# Searching crystals of space group R3m for a target Fermi velocity

Which of 12 crystals of space group R3m has a Fermi velocity of 5.8 ×10⁵ m/s, to within 0.3 ×10⁵ m/s? Calculations with rev-vdW-DF2 in Quantum ESPRESSO, one candidate at a time, answer this. The volume per atom of each candidate is already known from earlier calculations and is listed below.

| candidate | volume per atom (Å³) |
|---|---|
| NiPtS2 | 16.2 |
| Si2SnC | 17.1 |
| GePbC2 | 15.6 |
| BePbTeS | 23.2 |
| PdPtS2 | 17.6 |
| TaSeS | 20.7 |
| PdPtTe2 | 23.1 |
| RuPbN2 | 15.9 |
| SiPbAsP | 23.5 |
| PdPtSe2 | 19.7 |
| NbSiC2 | 12.7 |
| BeGeTeC | 16.7 |

The choice is guided by earlier results for crystals of space group R3m, in which candidates with a larger volume per atom mostly have a higher Fermi velocity. The first candidate is PdPtSe2, and its Fermi velocity comes out as 6.3 ×10⁵ m/s. The result is too high. Choosing a smaller volume per atom, we take PdPtS2, whose volume per atom is 17.6 Å³, and get 5.7 ×10⁵ m/s. This is the crystal in question, found after two runs.